The question here concerns YTaO4 (P-4m2): for what pressure is its volume per atom equal to 10.98 Å³, within 0.02 Å³? I address it with PBEsol, as implemented in GPAW. The available data are limited to the settings 0, 1.5, 3, 4.5 and 6 GPa.

A first calculation at 6 GPa yields 10.88 Å³. The search has so far produced a value that is too low. As pressure lowers the volume per atom, the setting to try next is 4.5 GPa. Its result is 10.95 Å³.

Since the last change brought the value closer but not close enough, I went further, to 1.5 GPa, where the result is 11.12 Å³. Since the target is bracketed by the runs at 1.5 GPa and 4.5 GPa, the next run was at 3 GPa, between the two. The result is 11.03 Å³. I have to conclude that none of the available settings is within the tolerance. The results for the neighbours 3 GPa and 4.5 GPa bracket the target of 10.98 Å³. Of these, 4.5 GPa comes closest, giving 10.95 Å³. A straight line through the two results would meet the target at roughly 3.9 GPa.